For Tl3AsS3 (R3m), the shear strain between [0001] and [11-20] yielding a mean nearest-neighbour distance of 2.5838 Å to within 0.0005 Å is sought. PBEsol calculations with VASP are used for this purpose. The accessible settings were limited to 0, +2.25, +4.5 and +6.75 %, and no intermediate values were considered.

The search is started at 0 %, where 2.5857 Å is obtained.

The value from the first run at an extreme setting was found to be too high, which left settings on one side only. +4.5 % was taken next and gave 2.5806 Å.

The target is estimated at roughly +1.7 % by a straight line through the last two points. The calculation is performed at the nearest available setting, +2.25 %, giving 2.5835 Å.

With 2.5835 Å at +2.25 %, the target is reached. In total, three runs were required.